The task is to find, among 16 crystals that contain nitrogen, one with a density of 2.06 g/cm³ to within 0.20 g/cm³. I run PBE in VASP for one candidate after another. The mean atomic mass of all candidates is known beforehand. It is given in the following table.

| candidate | structure | mean atomic mass (u) |
|---|---|---|
| La5N | P6/mmm | 118.09 |
| Sc2GaN2 | P-6m2 | 37.53 |
| Ga2AsN | R-3m | 57.09 |
| GeN | zinc blende | 43.32 |
| Al5N | P-62m | 24.82 |
| Ca3MgN2 | R32 | 28.76 |
| Zr2ZnN2 | P4/mmm | 55.17 |
| ZrAl3B3N | R3m | 27.33 |
| Al3BN2 | I4/mmm | 19.96 |
| ScTi3N3 | P4/mmm | 32.94 |
| Zr2NbN3 | P-4m2 | 52.90 |
| VN2 | P1 | 26.32 |
| Hf2AlN3 | P3m1 | 71.00 |
| ScAlN2 | Cm | 24.99 |
| B2N3O | P4/mmm | 13.27 |
| Be4InN | P4/mmm | 27.48 |

I choose the next candidate using a trend seen earlier for crystals that contain nitrogen: where the mean atomic mass is higher, the density is mostly higher as well. The first candidate is ZrAl3B3N, with a density of 3.28 g/cm³. Too high, so I move to a lower mean atomic mass and pick Al3BN2 (19.96 u). The result is 2.15 g/cm³. This crystal meets the target, and I end the search.